The pressure at which GaSb (wurtzite) attains a prescribed lattice parameter c

Calculations with PET-MAD-S 1.6, carried out in UPET 0.3.1, are used to find the pressure at which GaSb (wurtzite) has a lattice parameter c of 7.016 Å, to within 0.008 Å. At settings other than 0, 1, 2, 3 and 4 GPa, no runs could be done.

The calculation at 0 GPa serves as a starting point and gives 7.141 Å.

The current result is too high, and pressure usually shortens the lattice parameters. This fixes the side on which the next setting is chosen. At 1 GPa the calculation gives 7.097 Å.

A linear estimate from the last two results places the target near 2.8 GPa. The run is made at 3 GPa, the closest available setting, and yields 7.020 Å.

The deviation from the target is now within the tolerance, and the search is concluded.